For HfMoN2 (P-6m2), the aim is to find the biaxial strain in the (0001) plane at which the density comes to 10.321 g/cm³ within 0.030 g/cm³. Calculations with PBE, carried out in the unnamed plane-wave code, settle the matter. The calculations, however, can be carried out only at the settings -4.5, -3, -1.5 and 0 %, and the answer must therefore be sought among these values.

The search opens with a run at 0 %, which gives 9.851 g/cm³. It is known that stretching a crystal usually lowers its density. With the current value too low, this fixes the side on which the search must continue, and the run with -3 % returned 10.322 g/cm³. This meets the target 10.321 g/cm³ within the tolerance, which concludes the search after two runs. An interpolation between the runs places the point of exactly 10.321 g/cm³ at about -2.99 %.